At what biaxial strain in the (010) plane does ZnCdW2O8 (P2) reach a volume per atom of 11.99 Å³, within 0.03 Å³? I worked it out with PBEsol calculations in VASP. Keep in mind that I can only compute at -3, -1.5, 0, +1.5 and +3 %.

My first run was at +1.5 %, which gives 11.93 Å³. The current value is too low. I went to +3 % because stretching a crystal usually gives it more volume, and that run returned 12.09 Å³. Between the neighbouring settings +1.5 % and +3 %, the result crosses 11.99 Å³, yet both miss the tolerance. The best I have is +1.5 %, at 11.93 Å³. If you draw a straight line between the two, it reaches 11.99 Å³ at about +2.1 %.